The question here is at which biaxial strain in the (001) plane the density of Sr2TiSnO6 (I4/m) reaches 5.426 g/cm³, to within 0.020 g/cm³. We answer it with PBE calculations in VASP. The set of possible runs is fixed: -2.4, -1.2, 0, +1.2 and +2.4 %.

A first calculation at 0 % yields 5.601 g/cm³. The current value is too high. It is known that stretching a crystal usually lowers its density, so +1.2 % is the sensible next step. The run at +1.2 % gives 5.515 g/cm³.

A straight line through the last two runs reaches the target at about +2.4 %. The nearest available setting is +2.4 %, which gives 5.427 g/cm³. That is within the tolerance, and the search is complete.